The task is to find the strain along [001] under uniaxial stress at which the density of TiNbO4 (I-4m2) reaches 4.583 g/cm³, within 0.004 g/cm³. PBEsol calculations in VASP 6.6.1 provide the answer. The available runs cover 0, +1.5, +3 and +4.5 % and no settings in between.

A first calculation at 0 % returns 4.668 g/cm³. The current result is too high, and stretching a crystal usually lowers its density. The search therefore tries +1.5 % next and obtains 4.636 g/cm³.

A straight line through the last two runs reaches the target at about +4.0 %. The nearest available setting is +4.5 %, which gives 4.582 g/cm³. That result meets the tolerance, and the search ends after three runs.